Finding the biaxial strain in the (001) plane that gives InS (C2/m) a target maximum zone-centre phonon frequency without LO shift

Which biaxial strain in the (001) plane brings the maximum zone-centre phonon frequency without LO shift of InS (C2/m) to 293.12 cm⁻¹, give or take 0.40 cm⁻¹? The answer comes from PBE+D3(BJ) calculations in VASP. No values are stored for settings other than -1, -0.5, 0, +0.5 and +1 %.

The first run, at +1 %, gives 285.70 cm⁻¹.

With the first run at an extreme setting and a result below the target, there is no room to go further out. The search continues with +0.5 % and obtains 287.91 cm⁻¹.

Drawing a straight line through the last two results puts the target near −0.68 %. The closest setting on offer, −0.5 %, gives 291.99 cm⁻¹.

A linear estimate from the previous two runs gives about −0.78 %. Next comes −1 %, the nearest available setting, with 294.03 cm⁻¹.

The search ends without a match. Results for the neighbouring settings −1 % and −0.5 % enclose the target of 293.12 cm⁻¹, yet both fall outside the tolerance. Of the two, −1 % comes closest, at 294.03 cm⁻¹. Linear interpolation places the target at about −0.78 %.